Candidates for a given net spin moment per atom from films with (001) faces that contain iron

We look for a crystal among 11 films with (001) faces that contain iron whose net spin moment per atom is 2.90 μB, to within 0.09 μB. Each candidate is calculated in turn, using r2SCAN in the unnamed plane-wave code. The crystal structures were relaxed beforehand with PBE. The density of states near the Fermi level of each candidate is known from earlier calculations. The values are listed below.

\begin{tabular}{lrrr}
\hline
candidate & crystal structure & film & DOS within 0.2 eV of the Fermi level (states/eV per atom) \\
\hline
Fe(001) & bcc & 5.7 Å & 1.0 \\
FeSb2(001) & – & 8 Å, Fe at the surface & 0.5 \\
MnFe6(001) & C2/m & 11.3 Å & 0.8 \\
Fe3Ni2Sb10(001) & – & 8 Å, Ni at the surface & 0.7 \\
Fe2TeO6(001) & P4\_2/mnm & 17.9 Å & 0.3 \\
Mn2Fe5Ni7(001) & – & 9 Å, Mn at the surface & 0.8 \\
FeGe(001) & P2\_13 & 9.3 Å & 0.6 \\
FeNi(001) & – & 9 Å, Fe at the surface & 0.8 \\
Fe2Ni(001) & I4/mmm & 5.5 Å & 0.9 \\
Fe5Ni7Ru2(001) & – & 9 Å, Ru at the surface & 0.9 \\
Fe5Ni7Cu2(001) & – & 9 Å, Cu at the surface & 0.8 \\
\hline
\end{tabular}

For films with (001) faces that contain iron, earlier results link the density of states near the Fermi level and the net spin moment per atom. Where the density of states near the Fermi level is higher, the net spin moment per atom is mostly larger. This guides the selection.

The calculation for Fe5Ni7Ru2(001) comes first. It yields 1.72 μB. The target is higher than this result. A candidate with a higher density of states near the Fermi level is therefore chosen. Fe(001), at 1.0 states/eV per atom, gives 2.95 μB. The tolerance is met by this crystal. The search took two runs in total.